Dependence of the mean nearest-neighbour distance of ScBi2SbTe6 (R3m) on biaxial strain in the (0001) plane

Aim: to find the biaxial strain in the (0001) plane at which the mean nearest-neighbour distance of ScBi2SbTe6 (R3m) reaches 3.018 Å, within 0.002 Å. Method: PET-MAD-S 1.6+D3(BJ) calculations in UPET. No setting other than -1.2, 0, +1.2 and +2.4 % can be used in the runs.

At 0 % the first result is 3.008 Å.
The current result is too low. It is known that stretching a crystal usually moves its atoms apart, so the search moves to +1.2 %, where the value is 3.018 Å.
The value is within the tolerance, which ends the search after two runs.